### Finding the pressure that gives H6C14SN2OF2 (P-1) a chosen lattice parameter b

For H6C14SN2OF2 (P-1), the goal is a lattice parameter b of 7.6118 Å, with a tolerance of 0.0200 Å. The setting to vary is the pressure, and each run is an r2SCAN+D3(BJ) calculation in the unnamed plane-wave code. The available runs cover 0, 1, 2, 3 and 4 GPa and nothing in between.

The search opens at 0 GPa, where the result is 7.8718 Å.

The value so far is too high. Since pressure usually shortens the lattice parameters, the next setting to try is 1 GPa, which gives 7.7214 Å.

Drawing a straight line through the last two points puts the target near 1.7 GPa. The closest setting we can use is 2 GPa, and it yields 7.6203 Å.

This lies close enough to the target to end the search.